Selecting from crystals of space group Pm-3m by longitudinal speed of sound

Of 16 crystals of space group Pm-3m, which reaches a longitudinal speed of sound of 8.35 km/s (tolerance 0.20 km/s)? Each candidate is calculated in turn with PET-OMat-S in UPET.

Known mean nearest-neighbour distance per candidate, taken from previous calculations:

| candidate | mean nearest-neighbour distance (Å) |
|---|---|
| Sc3TlC | 2.467 |
| La3CoBr3 | 3.013 |
| Sc3InC | 2.467 |
| Hf3SiN4 | 2.259 |
| La3ScBr3 | 3.112 |
| Zr3VC4 | 2.297 |
| NaLi3Cl4 | 2.659 |
| Mg8SiGe3 | 2.765 |
| Al8Fe4Co3Ni | 2.464 |
| Zr3HfC4 | 2.347 |
| YB6 | 1.827 |
| La3MnBr3 | 3.034 |
| Ti3TlN | 2.282 |
| Al4As3P | 2.623 |
| Sc3GaC | 2.428 |
| Sc3AlC | 2.442 |

Guide for the search: in crystals of space group Pm-3m, earlier results pair a larger mean nearest-neighbour distance mostly with a lower longitudinal speed of sound. First run on Hf3SiN4: 5.55 km/s. Since the value is below the target, YB6 follows, with its smaller mean nearest-neighbour distance of 1.827 Å. It gives 8.34 km/s. This crystal is the one sought. Search complete.